Crystals of space group Cm screened by Young's modulus

Which of 10 crystals of space group Cm has a Young's modulus of 184 GPa, within 5 GPa? Candidates are calculated one by one with MACE-MPA-0 in MACE 0.3.16.

Below, the volume per atom of each candidate, taken from earlier calculations.

```
candidate,volume per atom (Å³)
MnFe5Ge2Sn2,15.076
Hf2Ta3CrC6,11.216
Al6SbAs3P2,23.261
Mg3Al2SnO8,11.049
AlGa4SbAs4,24.723
Co2Ni4PtIrSi8,12.745
ZnSnO3,13.108
Al3AsPN,17.412
Sc2AlGa3P3N3,16.172
Cs4TeSe5,41.858
```

The choice rests on earlier results for crystals of space group Cm. There, the Young's modulus is mostly lower where the volume per atom is larger. Al3AsPN comes first, with a Young's modulus of 96 GPa. To bring the value up, the next candidate has a smaller volume per atom: Mg3Al2SnO8 (11.049 Å³). It returns 185 GPa. Done in two runs: this crystal is the one that was looked for.